For PdPtSe4O10 (P-1), we look for the strain along [001] under uniaxial stress that brings the volume per atom to 14.94 Å³, allowing a tolerance of 0.01 Å³. Each run is an rVV10 calculation in the unnamed code. Keep in mind that runs are possible at 0, +0.8, +1.6 and +2.4 % and at no other settings.

A first run at 0 % gives a value of 14.84 Å³.

We know that stretching a crystal usually gives it more volume. With the current value too low, this points to +0.8 % as the next setting, and the run there gives 14.89 Å³.

A straight line through the last two runs reaches the target at about +1.60 %. The nearest setting available is +1.6 %, which gives 14.94 Å³.

The result is within the tolerance of the target value, so no further runs are needed. In total the search took three runs.

All runs described above are summarised in the next table, in the order in which they were made.

| strain (%) | volume per atom (Å³) |
|---|---|
| 0 | 14.84 |
| 0.8 | 14.89 |
| 1.6 | 14.94 |